## Screening of crystals of space group P-6m2 for elastic constant C11

The search seeks, among 12 crystals of space group P-6m2, one with an elastic constant C11 of 117.74 GPa to within 9.00 GPa, calculating each candidate in turn with SevenNet-l3i5 in SevenNet 0.13.0.

The table lists the mean nearest-neighbour distance of each candidate as obtained in earlier calculations.

| candidate | mean nearest-neighbour distance (Å) |
|---|---|
| In2CdGeO6 | 2.02 |
| Al3Cu5 | 2.41 |
| RbIn6Ni4 | 2.69 |
| Sc2AlGaO6 | 1.96 |
| Ru4SiPb | 2.57 |
| TiMo2C3 | 2.17 |
| SrMg4Ti | 2.98 |
| TiCo6Mo | 2.49 |
| MgAu4Ge | 2.73 |
| TaNbPC | 2.32 |
| Sc2AlBi3 | 3.02 |
| GdYTe2 | 3.13 |

In earlier results for crystals of space group P-6m2, those with a larger mean nearest-neighbour distance mostly showed a lower elastic constant C11. Candidates are chosen with this in mind.

Starting with Sc2AlGaO6, the result is 287.51 GPa. To lower the result, TiCo6Mo, with a larger mean nearest-neighbour distance of 2.49 Å, is calculated next: 289.37 GPa. The result for TiCo6Mo moved away from the target, against the rule of thumb, so mean nearest-neighbour distance is not the only factor. To lower the result, SrMg4Ti, with a larger mean nearest-neighbour distance of 2.98 Å, is calculated next: 53.44 GPa. From the last two results, a linear estimate gives a mean nearest-neighbour distance of about 2.85 Å. The closest candidate left is MgAu4Ge (2.73 Å), which gives 113.52 GPa. The search ends here, as this crystal fulfils the requirement.